The target was a transverse strain of −0.176 % for Ta2NbCo8Mo (P3m1), with a tolerance of 0.040 %, and the setting to find was the strain along [0001] under uniaxial stress. All runs used PET-OMat-S in UPET. Runs were possible at -1.6, -0.8, +0.8 and +1.6 % and at no other settings.

The first run, at +1.6 %, gave −0.385 %. The result so far was too low, and a crystal that is stretched in one direction usually shrinks across it. That pointed to −0.8 % as the next setting, which gave 0.200 %.

The last two runs, joined by a straight line, pointed to about +0.74 %. The closest setting I could use was +0.8 %, and it gave −0.198 %. That matched the target of −0.176 % within the tolerance, so I stopped.